Among 14 crystals that contain oxygen, we look for a mean nearest-neighbour distance of 2.213 Å, within 0.010 Å. The mean nearest-neighbour distance of each candidate is calculated in turn, with AM05 in SIESTA. We do know one thing in advance: the mean atomic mass of each candidate, listed below.

```json
[
  {"candidate": "HfTiO4 (P-4m2)", "mean atomic mass (u)": 48},
  {"candidate": "Sc2RuBiO6 (R3)", "mean atomic mass (u)": 50},
  {"candidate": "TaRuSn2O6 (Pmm2)", "mean atomic mass (u)": 62},
  {"candidate": "ScAlBi2O6 (P-6m2)", "mean atomic mass (u)": 59},
  {"candidate": "Mg2ZnCdO4 (Pm)", "mean atomic mass (u)": 36},
  {"candidate": "In2O3 (P3_121)", "mean atomic mass (u)": 56},
  {"candidate": "Ba2Hf4SnPbO12 (Pmm2)", "mean atomic mass (u)": 75},
  {"candidate": "AlGa2InO6 (Cm)", "mean atomic mass (u)": 38},
  {"candidate": "Ba2LaTaO6 (P4/mmm)", "mean atomic mass (u)": 69},
  {"candidate": "CoPtO2 (R-3m)", "mean atomic mass (u)": 72},
  {"candidate": "SrHfO3 (Imma)", "mean atomic mass (u)": 63},
  {"candidate": "RbPH2O4 (P2_1/m)", "mean atomic mass (u)": 23},
  {"candidate": "Ba2NiMoO6 (Fm-3m)", "mean atomic mass (u)": 53},
  {"candidate": "Hg2O (Pn-3m)", "mean atomic mass (u)": 139}
]
```

For crystals that contain oxygen, earlier results give a useful rule: the mean atomic mass and the mean nearest-neighbour distance mostly rise together, so a higher mean atomic mass points to a larger mean nearest-neighbour distance. We let this guide the search.

The first candidate is Ba2NiMoO6, and its mean nearest-neighbour distance comes out as 2.128 Å.

That is too low, so we turn to a crystal with a higher mean atomic mass: SrHfO3, with 63 u. It gives 2.161 Å.

A linear estimate from the last two results points to a mean atomic mass near 79 u. The closest remaining candidate is Ba2Hf4SnPbO12 (75 u), which gives 2.152 Å.

The result for Ba2Hf4SnPbO12 moved away from the target, against the rule of thumb. So mean atomic mass is not all that counts, and we carry on with the search. Since we are below the target, we move to a higher mean atomic mass. The candidate is Hg2O (139 u), and it gives 2.219 Å.

That is within the tolerance, so this crystal is the one we wanted.